Which of the crystals of space group Cm has the density we want?

Which of these 10 crystals of space group Cm has a density of 4.13 g/cm³, within 0.10 g/cm³? We calculate the density for one candidate at a time, using PET-MAD-S 1.6+D3(BJ) in UPET.

Here is the mean atomic mass of each candidate, which is already known:

| candidate | mean atomic mass (u) |
|---|---|
| AlGa2In3P6 | 58 |
| Hf2TiSnS8 | 65 |
| ZrHf2Se4S2 | 92 |
| I3ClF12 | 40 |
| AsP5 | 38 |
| AlGa4Sb3P2 | 73 |
| Ga3In3Sb2N4 | 71 |
| AlIn2As2P | 73 |
| Mo3Se2S4 | 64 |
| Bi3SbTe6 | 151 |

Earlier results tell us something useful about crystals of space group Cm: when the mean atomic mass is higher, the density is mostly higher as well. This guides which candidate we pick.

1. We start with Bi3SbTe6. Its density comes out as 7.29 g/cm³.
2. Too high. So we look for a lower mean atomic mass and choose Ga3In3Sb2N4, at 71 u. Its result is 6.70 g/cm³.
3. To bring the value down, we go to a crystal with a lower mean atomic mass: AsP5, at 38 u. This gives 3.13 g/cm³.
4. With a straight line through the last two results, the target should be at a mean atomic mass of about 47 u. Nearest to that among the rest is I3ClF12, at 40 u, which gives 4.11 g/cm³.

We have found our crystal, so the search is finished.